The task is to find the share of Sn replaced by Ge at which SiSnC2 (R3m) has a lattice parameter a of 3.15 Å, within 0.01 Å. The runs use PBEsol in VASP 6.6.1. Only the following settings are available: 0, 25, 50, 75 and 100 %.

First run: 75 %, giving 3.20 Å.

The result exceeds the target. To find the direction, a second run is made at 100 %. Result: 3.16 Å. The target was 3.15 Å. This result is within the tolerance, so the search ends.